At which pressure does the lattice parameter c of CuInS2 (I-42d) come to 11.0821 Å? The tolerance is 0.0100 Å. Runs are done with HSE06 in VASP 6.6.1. The available settings are 0, 1.5, 3, 4.5 and 6 GPa. No others can be run.

First setting 0 GPa. The value comes out as 11.1832 Å.

Current value: too high. Since pressure usually shortens the lattice parameters, the search moves toward 3 GPa. The run at 3 GPa gives 11.0470 Å.

Since the target is between the values at 0 GPa and 3 GPa, the run goes to 1.5 GPa. It gives 11.1084 Å.

The search ends without a match. Settings 1.5 GPa and 3 GPa bracket the target of 11.0821 Å. Neither is close enough. 1.5 GPa comes closest, with 11.1084 Å. Interpolating between the two gives about 2.1 GPa.